# Matching a wanted change in volume per atom among arsenic-doped crystals

Which of 11 arsenic-doped crystals has a change in volume per atom of -0.63 %, within 0.08 %? We calculate the change in volume per atom for one candidate at a time, with PET-OMat-S+D3(BJ) in UPET.

Earlier calculations have already provided the distance to the site's neighbours of every candidate:

```
candidate   crystal structure                                                                defect  mean distance to neighbours (Å)
Al2GaIn3N6                 Cm                                            As-doped, cell of 48 atoms                             2.38
SiGe                     P3m1                                            As-doped, cell of 36 atoms                             2.44
In4TeSeS2                P3m1  As-doped, −1.5% biaxial strain in the (0001) plane, cell of 32 atoms                             2.59
Sn4Se7S                  P3m1                                            As-doped, cell of 36 atoms                             2.72
MoSeS                   P-3m1                                            As-doped, cell of 24 atoms                             2.57
WMoTeS3                  P3m1                                            As-doped, cell of 24 atoms                             2.56
CdTe                   P3_121                                            As-doped, cell of 24 atoms                             2.60
Hf2Se3S                  P3m1                                            As-doped, cell of 24 atoms                             2.64
LaBiTe2O               P4/nmm                                            As-doped, cell of 30 atoms                             2.60
ZrHf2Se3S3               P3m1                                            As-doped, cell of 36 atoms                             2.69
Mo2Se3S                Pmn2_1                                            As-doped, cell of 24 atoms                             2.56
```

For arsenic-doped crystals, earlier results link a larger distance to the site's neighbours mostly to a smaller change in volume per atom. The next candidate is chosen accordingly. As-doped WMoTeS3 comes first and gives -0.13 %. Too high. We move to a larger distance to the site's neighbours and take As-doped CdTe (2.60 Å), which gives -1.87 %. A straight line through the last two results puts the target at a distance to the site's neighbours of about 2.57 Å. Of the remaining candidates, As-doped MoSeS comes nearest (2.57 Å) and gives -0.65 %. This is the crystal that was looked for, and the search ends.